The density of Si3Ge (R3m) as a function of the share of Ge replaced by Sn

Our aim is a density of 3.326 g/cm³ for Si3Ge (R3m), within 0.030 g/cm³, by choosing the share of Ge replaced by Sn. We find the right setting through PET-OMat-S calculations done with UPET. Only the following settings can be computed: 0, 33.3, 66.7 and 100 %.

A first run at 66.7 % gives a value of 3.397 g/cm³. We are too high so far, but one point alone does not show the direction. A run at 0 % gives 3.082 g/cm³.

Since the target falls between the values at 0 % and 66.7 %, the next run is at 33.3 %, between these two settings. We obtain 3.250 g/cm³. At this point the search stops. The results for 33.3 % and 66.7 %, two adjacent settings, enclose the target of 3.326 g/cm³, but neither is within the tolerance, and no setting lies between them. Of the two, 66.7 % comes closest with 3.397 g/cm³. Interpolating linearly, one would expect the target near 51 %.

The table below lists all the runs described above, in the order in which they were carried out.

```
share replaced (%)  density (g/cm³)
66.7                          3.397
0                             3.082
33.3                          3.250
```